**Finding the pressure that gives Al2GaSb2As (Imm2) a chosen change in volume per atom**

For Al2GaSb2As (Imm2), the task is to find the pressure at which the change in volume per atom equals -6.546 % to within 0.300 %. The runs below are PBEsol calculations done in Quantum ESPRESSO. Calculations are available at 1.5, 3, 4.5 and 6 GPa and at no other settings.

At 6 GPa, the first run gives a value of -8.268 %. The first run was made at an extreme setting, and the result was below the target. This leaves settings on one side only. We therefore try 3 GPa next and obtain -4.618 %.

If we draw a straight line through the last two results, it meets the target at roughly 4.6 GPa. We use the closest setting, 4.5 GPa, and obtain -6.534 %. This meets the tolerance, and the search finishes.

For reference, the following table collects every run from this section in the order they were made.

```
pressure (GPa)  change in volume (%)
6                             -8.268
3                             -4.618
4.5                           -6.534
```